**Matching a wanted minimum direct gap among crystals that contain phosphorus**

Among 11 crystals that contain phosphorus, we search for one with a minimum direct gap of 1.68 eV, within 0.10 eV, calculating each candidate in turn with LDA in SIESTA 5.4.2. The atomic positions and cell shapes are relaxed beforehand with PBEsol.

The following table gives the known mean atomic mass of each candidate.

\begin{tabular}{lrr}
\hline
candidate & structure & mean atomic mass (u) \\
\hline
Ga5SbAs2P2 & Cm & 68 \\
AlGa4P5 & R3m & 46 \\
Ga6SbAsP4 & Pm & 62 \\
GaIn3P4 & R3m & 67 \\
ZnSnP2 & I-42d & 62 \\
Al3In2AsP4 & R3m & 51 \\
AlIn2SbP2 & I-4m2 & 73 \\
B3P2N & Imm2 & 18 \\
NaLiAsPN4 & I-4 & 24 \\
Ga2InP3 & I-4m2 & 58 \\
Na2PS3 & C2/m & 29 \\
\hline
\end{tabular}

For crystals that contain phosphorus, earlier results link the two properties in opposite directions: where the mean atomic mass is higher, the minimum direct gap is mostly smaller. That pattern steers the search. We begin with NaLiAsPN4, which gives 4.14 eV. That is too high, so we pick a crystal with a higher mean atomic mass: Ga6SbAsP4, with 62 u. It gives 0.40 eV. A linear estimate from the last two results points to a mean atomic mass near 49 u. The closest candidate left is Al3In2AsP4, at 51 u, which yields 1.66 eV. This crystal fits the target, and the search finishes after three runs.